The birefringence of Mg2ZnO3 (I4/mmm) should come to -0.0437 (tolerance 0.0020). The biaxial strain in the (001) plane is varied, and each setting is calculated with PBEsol in VASP. The available settings are -1.6, -0.8, 0, +0.8 and +1.6 %, and no others can be run.

First run at -1.6 %: -0.0092.

Too high on the first run, which already used an extreme setting. The remaining choices all lie on one side. Trying 0 %: -0.0271.

Drawing a straight line through the two latest results points to roughly +1.48 %. At +1.6 %, the nearest setting, the value is -0.0439.

Target reached, and the search ends after three runs.